## ZrWN2 (P-6m2): density against strain along [0001] under uniaxial stress

Task: find the strain along [0001] under uniaxial stress at which ZrWN2 (P-6m2) has a density of 11.476 g/cm³, within 0.009 g/cm³. The runs use PBEsol in VASP 6.6.1. The choice of setting is limited to 0, +1, +2 and +3 %.

At 0 %, the first run gives 11.668 g/cm³. So far the value is too high. Since stretching a crystal usually lowers its density, we move to +2 %. The result is 11.546 g/cm³. From the last two runs, a straight line puts the target at about +3.1 %. The nearest setting is +3 %. There we get 11.481 g/cm³. The value lies within the tolerance, so we stop.